## Selection of a crystal by elastic constant C33 from crystals of space group P4/mmm

We screen 10 crystals of space group P4/mmm for an elastic constant C33 of 333.4 GPa, within 9.0 GPa, calculating one candidate after another with MACE-MPA-0 in MACE.

The volume per atom of each candidate is known from earlier calculations:

```
candidate	volume per atom (Å³)
NiRu2Si2Ge	12.52
TiCrC2	9.18
HfRuPb2O6	13.68
GaAuTeSe	23.23
Ba2ZrHfO6	15.15
Mg4As2S	22.22
Fe4Co3Pd	12.29
AgAu	17.97
HfAlCo2	13.60
Ba2MnCoO6	13.12
```

Among crystals of space group P4/mmm, a larger volume per atom has mostly gone with a lower elastic constant C33 in earlier results. The search uses this as a guide. The elastic constant C33 of HfAlCo2, the first candidate, comes out as 276.3 GPa. To raise the result, NiRu2Si2Ge is chosen for its smaller volume per atom of 12.52 Å³. It gives 331.5 GPa. The result meets the target of 333.4 GPa within tolerance, and the search ends with this crystal after two runs.